We look for the pressure that brings the minimum direct gap of Si2GeSnO8 (Pm) to 2.93 eV, within 0.02 eV, using rSCAN calculations in VASP 6.6.1. We take the structures as relaxed with PBE and do not relax them again. Each candidate setting must come from this list: 0, 2.5, 5 and 7.5 GPa.

We start at 0 GPa and obtain 2.66 eV. No setting lies past the first one, and that first run gives a value that is too low. The search therefore turns to the remaining side and tries 2.5 GPa, which produces 2.79 eV. A linear estimate places the target around 5.2 GPa. We take the nearest setting, 5 GPa, and obtain 2.92 eV. That is within the tolerance, so the search stops here.